## Screening crystals of space group Imm2 for a target maximum zone-centre phonon frequency without LO shift

Search among 14 crystals of space group Imm2 for a maximum zone-centre phonon frequency without LO shift of 191.33 cm⁻¹, within 20.00 cm⁻¹. Method: PBEsol in the unnamed plane-wave code, one candidate per run.

Previously calculated bulk moduli of the candidates are as follows.

| candidate | bulk modulus (GPa) |
|---|---|
| AuSi2P3 | 103.4 |
| HfTaWC3 | 327.1 |
| ZrHf2CN2 | 266.0 |
| SnPb2C3 | 108.4 |
| GaIn2As3 | 59.4 |
| Al5AsP3N | 95.2 |
| Zn3Te2Se | 54.4 |
| Be4HgSe4S | 75.5 |
| MgHg2S3 | 59.0 |
| Al5As2P3 | 80.8 |
| CdHg2S3 | 60.6 |
| HfTa2Nb2C5 | 314.6 |
| Ga5As2P3 | 78.3 |
| Cd4HgSe5 | 51.9 |

Guide for the choice: in earlier results on crystals of space group Imm2, those with a higher bulk modulus mostly had a higher maximum zone-centre phonon frequency without LO shift.

1. The search begins with MgHg2S3, which gives 344.06 cm⁻¹.
2. Too high. Next is Cd4HgSe5, with the lower bulk modulus of 51.9 GPa, giving 190.98 cm⁻¹.

This crystal matches the target of 191.33 cm⁻¹. The search ends after two runs.